**Finding the strain along [111] under uniaxial stress that gives ZnO (zinc blende) a desired transverse strain**

We want to find the strain along [111] under uniaxial stress at which ZnO (zinc blende) has a transverse strain of −0.96 %, to within 0.09 %, using PBEsol calculations in VASP. Calculations are available only at the following settings: -3, -1.5, +1.5 and +3 %.

Starting at −1.5 %, the result is 0.47 %. The value so far is too high. Since a crystal that is stretched in one direction usually shrinks across it, the next setting to try is +3 %, which gives −0.91 %. Since this agrees with −0.96 % within the tolerance, the search is complete after two runs.